Which of 11 films with (11-20) faces has a surface energy of 0.80 J/m², within 0.03 J/m²? We calculate the surface energy with PBEsol in VASP, one candidate at a time.

Previous calculations provide the mean nearest-neighbour distance of all candidates, and the following table summarizes them.

| candidate | crystal structure | film | mean nearest-neighbour distance (Å) |
|---|---|---|---|
| CaGe2(11-20) | R-3m | 4.0 Å | 2.56 |
| Ga2In3As5(11-20) | R3m | 6.3 Å | 2.52 |
| In5SbP4(11-20) | R3m | 8.5 Å | 2.56 |
| KScO2(11-20) | R-3m | 8.0 Å | 2.20 |
| AlGaIn3As5(11-20) | R3m | 8.4 Å | 2.51 |
| Si7C(11-20) | R3m | 9.1 Å | 2.16 |
| AlGa3As2P2(11-20) | R3m | 3.9 Å | 2.33 |
| ZnHg4Te5(11-20) | R3m | 4.5 Å | 2.69 |
| Zn2BeSeS2(11-20) | P3m1 | 3.7 Å | 2.15 |
| NiTeSe(11-20) | P3m1 | 7.4 Å | 2.37 |
| MgFeO2(11-20) | R-3m | 4.4 Å | 2.02 |

The choice of the next candidate follows a trend seen in earlier results for films with (11-20) faces: a larger mean nearest-neighbour distance mostly comes with a lower surface energy.

We take In5SbP4(11-20) first and obtain a surface energy of 0.54 J/m². We are below the target and move to NiTeSe(11-20), whose mean nearest-neighbour distance of 2.37 Å is smaller. This gives 0.79 J/m². The crystal therefore satisfies the condition, and the search stops here.